A value of the biaxial strain in the (10-10) plane is looked for at which the minimum direct gap of CaCdF4 (R-3m) lies within 0.01 eV of 8.03 eV. The calculations are done in GPAW 26.7.0 with GLLB-SC. Before these calculations, the crystal structures had been relaxed with PBE. The choice of settings is limited, since a run can be set up only at 0, +0.75, +1.5 and +2.25 %.

The search is started at 0 %, where 8.08 eV is obtained. A value that is too high was found at the first setting, which lies at the edge of the available range. All remaining candidates are on one side of it. +1.5 % is therefore chosen, and the result is 7.94 eV. From the last two runs, a straight line gives about +0.54 % for the target. The closest available setting, +0.75 %, is chosen, and 8.02 eV is found. This is within the tolerance, so the search is complete.